In-plane stress of LuYO3 (R32) as a function of biaxial strain in the (11-20) plane

This section determines, by SevenNet-0 calculations in SevenNet, the biaxial strain in the (11-20) plane for which the in-plane stress of LuYO3 (R32) is -4.5 GPa, within 0.4 GPa. The setting can take only the values -2, -1, +1 and +2 %, and no others are available for calculation.

The search begins at +1 %, where the result is 2.1 GPa.

At this stage the result was too high. It is known that more stretching needs more tensile stress. Accordingly, the search moved to -1 %, where the calculated value was -2.2 GPa.

Drawing a straight line through the two latest results gives about -2.1 % for the target. The run is made at -2 %, the nearest available setting, and yields -4.6 GPa.

As this is within the tolerance of the target value, no further runs were made. The search required three runs.